# Screening crystals of three elements for a given elastic constant C33

Search over 10 crystals of three elements for an elastic constant C33 of 409 GPa, within 5 GPa. Method: PET-MAD-S 1.6. Program: UPET. One candidate per run.

Mean nearest-neighbour distance for each candidate, from earlier calculations:

```
candidate  structure  mean nearest-neighbour distance (Å)
Al3Cu3Ag         R3m                                2.620
LiCu3Si2       P-3m1                                2.398
NiCu2O3     P4_2/mmc                                1.900
MgCu2Se2       P-4m2                                2.518
SrCa2F6       I4/mmm                                2.393
Hg4Te3Se       P-4m2                                2.793
Bi2SO2        I4/mmm                                2.488
NaMgBi        P4/nmm                                3.054
KInBr2         P-3m1                                3.306
SrCdF4          R-3m                                2.354
```

For crystals of three elements, earlier results indicate that the elastic constant C33 is mostly lower where the mean nearest-neighbour distance is larger. The search uses this to decide which candidate to try.

1. Starting with NaMgBi gives an elastic constant C33 of 54 GPa.
2. This is too low. The next candidate is NiCu2O3, whose mean nearest-neighbour distance is smaller, at 1.900 Å. It gives 411 GPa.

This is the one that was looked for, with the target of 409 GPa met.